The task: find the pressure at which GaCo4Ge3 (Pmc2_1) has a change in volume per atom of −1.985 %, give or take 0.100 %. Each trial is a PBE calculation run in VASP 6.6.1. For this exercise, a calculation can be done at 1.5, 3, 4.5 and 6 GPa, but not in between or beyond these values.

The first run, at 6 GPa, gives −3.717 %.
We began at one end of the range and got a value below the target. The search can only continue in one direction now. Trying 4.5 GPa gives −2.876 %.
From the last two results, a straight line suggests about 2.9 GPa. So we try 3 GPa, the nearest available setting. The result is −1.980 %.
The result falls within the tolerance, so the search is finished after three runs.